I looked for a crystal with a shear modulus of 39.0 GPa, within 6.0 GPa, among 15 crystals of space group Pm-3m that contain carbon, working through them one at a time with PET-OMat-S in UPET 0.3.1. From earlier calculations, the formation energy of each candidate is already known, as the table below shows.

```
candidate  formation energy (eV/atom)
Hf3NbC4                       -0.9011
HgRu3C                         0.3899
GaCd3C                         0.7150
Fe3SnC                         0.0144
Sc3PbC                        -0.7004
ZnFe3C                        -0.0167
Ti4CN3                        -1.5756
Ta3MoC4                       -0.4414
NbV3C4                        -0.4178
HfTa3C4                       -0.7482
Zr3VC4                        -0.6735
Zr3TaC4                       -0.8633
Cr4C3N                        -0.0073
Sc3InC                        -0.6960
Hf4CN3                        -1.6442
```

Among crystals of space group Pm-3m that contain carbon, a higher formation energy has mostly gone with a lower shear modulus in earlier results, which helped decide which candidate to try. I started with Hf3NbC4, whose shear modulus came out at 180.0 GPa. Since the result was above the target, I moved to GaCd3C, with a higher formation energy of 0.7150 eV/atom, and got 10.6 GPa. From a straight line through the last two results I estimated a formation energy of about 0.4441 eV/atom, and HgRu3C, at 0.3899 eV/atom, was the closest one still untried. Its result was 111.4 GPa. After three runs, the search has come up empty. Going by the results so far and the rule we used to pick candidates, the crystal we want should have a formation energy between 0.3899 eV/atom and 0.7150 eV/atom, but none of the untried candidates falls in that range. The closest we got was GaCd3C's, at 10.6 GPa.